Adjusting biaxial strain in the (100) plane to obtain a given volume per atom for CaCeZr2O7 (Imma)

The question is at which biaxial strain in the (100) plane the volume per atom of CaCeZr2O7 (Imma) reaches 14.3 Å³, within 0.1 Å³. I answer it with PBE calculations in VASP. I can run the calculations only at the following settings: -1.5, 0, +1.5 and +3 %.

My first calculation is at 0 %, with a result of 13.7 Å³. So far the value is too low. It is known that stretching a crystal usually gives it more volume. I therefore choose +1.5 % as the next setting and obtain 14.0 Å³. A straight line through the last two runs reaches the target at about +3.0 %. The nearest available setting is +3 %, which gives 14.3 Å³. This is close enough to 14.3 Å³, so no further run is needed.